Matching a target density in BaPdF4 (I4/mcm) through the biaxial strain in the (110) plane

At what biaxial strain in the (110) plane does BaPdF4 (I4/mcm) get a density of 5.01 g/cm³, within 0.01 g/cm³? Calculations with PBE in VASP 6.6.1 answer that. As for the grid, it covers -2.25, -1.5, -0.75 and 0 % and nothing in between, since no other settings could be run.

First try: 0 %, which gives 4.89 g/cm³. Given that stretching a crystal usually lowers its density and that the result is too low, -1.5 % is next. That run returned 4.96 g/cm³.

Based on a straight line through the previous two runs, about -2.57 % should do it. Running at -2.25 %, the nearest option, gives 5.00 g/cm³. That matches 5.01 g/cm³ within tolerance, so the search is done.

For reference, this table lists every run from the steps above, in order.

```
strain (%)  density (g/cm³)
0                      4.89
-1.5                   4.96
-2.25                  5.00
```